Finding the strain along [100] under uniaxial stress that gives CuBiSCl2 (Cmcm) the wanted band gap

The target is a band gap of 0.73 eV for CuBiSCl2 (Cmcm), within 0.01 eV. I varied the strain along [100] under uniaxial stress and calculated each setting with PBE+D3(BJ) in GPAW. The runs are limited to -2, -1, 0, +1 and +2 %.

Starting at 0 %, I got 0.67 eV. That is too low. One run doesn't show which way to go, so I made a second one at -1 %. It gives 0.73 eV. This is close enough to 0.73 eV. The search ends after two runs.